Using PBE0 in VASP, we calculate the band gap of 8 crystals of space group P2 one by one until one reaches 5.65 eV within 0.08 eV. We take the crystal structures as relaxed with PBE+D3(BJ) and do not relax them again. Each candidate comes with a known mean atomic mass, listed below.

```
candidate   mean atomic mass (u)
ZrHfCl4F4                   48.8
ZrHfCl8                     55.3
ZrTiCl8                     42.3
ZrHfBr4Cl4                  73.1
ZrSnCl8                     49.4
HfTiI8                     124.2
ZrHfBr8                     90.9
ZrHfI4Cl4                   91.9
```

Earlier results for crystals of space group P2 show that those with a higher mean atomic mass mostly have a smaller band gap. This guides the choice of candidates. HfTiI8 comes first and gives 2.55 eV. Since the value lies below the target, we choose a lower mean atomic mass and calculate ZrHfCl4F4 (48.8 u), which gives 6.16 eV. A linear estimate from the last two results suggests a mean atomic mass of about 59.5 u. Among those left, ZrHfCl8 is closest with 55.3 u. Its result is 5.66 eV. This crystal is the one the search looks for, so it ends here.